Screening crystals of two elements for a target density

This brief searches 13 crystals of two elements for a density of 9.055 g/cm³ within 0.400 g/cm³. Candidates are calculated one by one with MACE-MPA-0 in MACE.

Each candidate's mean atomic mass is known in advance:

```
candidate   structure  mean atomic mass (u)
TiRh           P4/mmm                    75
LuIn3      Cu3Au type                   130
CaH2           rutile                    14
Ag2Pb          P6/mmm                   141
SrTl2        P6_3/mmc                   165
TaMo2            Fmmm                   124
CoRu7          P4/mmm                    96
CoNi           P4/nmm                    59
Si5Sn            Imm2                    43
FeCo             Cmmm                    57
Ge3Sb4           P31c                   101
Hg3P2           Pn-3m                   133
InAu           P4/mmm                   156
```

Earlier results for crystals of two elements show that those with a higher mean atomic mass mostly have a higher density, which guides the choice.

The search starts with CoRu7, which gives 11.663 g/cm³. As the value is above the target, CoNi is chosen next for its lower mean atomic mass of 59 u. It yields 8.924 g/cm³. The search ends with this crystal, which meets the target after two runs.